The target is a minimum direct gap of 5.2 eV, within 0.1 eV. The candidates are 11 single layers. They are calculated one after the other with MS2 in GPAW. Below are the candidates with their mean nearest-neighbour distance, taken from earlier calculations.

<table>
<tr><th>candidate</th><th>mean nearest-neighbour distance (Å)</th></tr>
<tr><td>HfSeS</td><td>2.5822</td></tr>
<tr><td>HfTeS</td><td>2.6462</td></tr>
<tr><td>GeSn2Se3S3</td><td>2.5112</td></tr>
<tr><td>GaInTe2</td><td>2.6733</td></tr>
<tr><td>PtS2</td><td>2.3856</td></tr>
<tr><td>PtTe2</td><td>2.6623</td></tr>
<tr><td>WMoS4</td><td>2.4025</td></tr>
<tr><td>SnS</td><td>2.5631</td></tr>
<tr><td>GaSbSe3</td><td>2.6642</td></tr>
<tr><td>InSbSe3</td><td>2.7523</td></tr>
<tr><td>BN</td><td>1.4421</td></tr>
</table>

Earlier results for single layers show that a larger mean nearest-neighbour distance mostly goes with a smaller minimum direct gap. This guides the choice among these candidates.

1. The search begins with HfSeS. The result is 1.8 eV.
2. Since the result is too low, the next choice is BN, with a smaller mean nearest-neighbour distance of 1.4421 Å. The calculation gives 5.2 eV.

The result matches the target within the tolerance. The search ends with this crystal after two runs.